## Selection of crystals that contain potassium by mean nearest-neighbour distance

The search seeks, among 11 crystals that contain potassium, one with a mean nearest-neighbour distance of 1.9321 Å to within 0.0400 Å, calculating each candidate in turn with PBE in VASP. The mean atomic mass of each candidate is already known:

| candidate | structure | mean atomic mass (u) |
|---|---|---|
| K2LiFeH6 | P4/mmm | 14.7 |
| RbKIBr | P4/mmm | 82.8 |
| KNaPbPN | Pmm2 | 62.9 |
| KLiTe2H2 | Pm | 50.5 |
| KZn4SbO3 | P-6m2 | 52.3 |
| KAgSiF6 | F-43m | 32.1 |
| K2NaMoF6 | Fm-3m | 31.1 |
| K2LiAlF6 | Fm-3m | 22.6 |
| K4P3Br3 | Cm | 48.9 |
| KSbN2O8 | R-3 | 26.4 |
| K2La2Hf3O10 | I4/mmm | 61.9 |

In earlier results for crystals that contain potassium, those with a higher mean atomic mass mostly showed a larger mean nearest-neighbour distance. Candidates are chosen with this in mind. KNaPbPN is taken first and gives 2.6046 Å. The value is too high. KAgSiF6 is calculated next, because its mean atomic mass of 32.1 u is lower. The result is 1.9443 Å. This meets the target of 1.9321 Å within the tolerance, so the crystal is the one looked for.